The task is to find, among 11 crystals of space group Fm-3m, a crystal with an elastic constant C44 of 43.7 GPa, to within 3.0 GPa, calculating one candidate at a time with EAM in LAMMPS.

Here is the mean nearest-neighbour distance for each candidate, taken from earlier calculations:

```
candidate  mean nearest-neighbour distance (Å)
FeW3                                     2.684
AlPd7                                    2.764
Mg7Zr                                    3.140
CuAu7                                    2.850
Cu7Pd                                    2.588
Pd7W                                     2.782
FeAg3                                    2.749
Au7Pd                                    2.868
CoCu3                                    2.512
Au7Pt                                    2.870
FeNi7                                    2.494
```

So, going by earlier results for crystals of space group Fm-3m, a larger mean nearest-neighbour distance mostly means a lower elastic constant C44, and that is how the candidate is chosen. Beginning with AlPd7, we get an elastic constant C44 of 64.6 GPa. The result is too high, so a crystal with a larger mean nearest-neighbour distance comes next: Au7Pt, with a mean nearest-neighbour distance of 2.870 Å. It gives 42.9 GPa. So the search stops here, since this crystal is the one we were after, found after two runs.